For TaNbW2 (P2/m), where does the density hit 16.23 g/cm³, to within 0.01 g/cm³, as we vary the strain along [100] under uniaxial stress? We find out with PBEsol in GPAW. We're limited here, because the only settings available for a run are -3, -2, -1 and 0 %.

The first run is at 0 %, and it comes out at 16.19 g/cm³. The value so far is too low, and since stretching a crystal usually lowers its density, the next setting to try is −1 %, which gives 16.23 g/cm³. That is within the tolerance of the target, so the search stops here.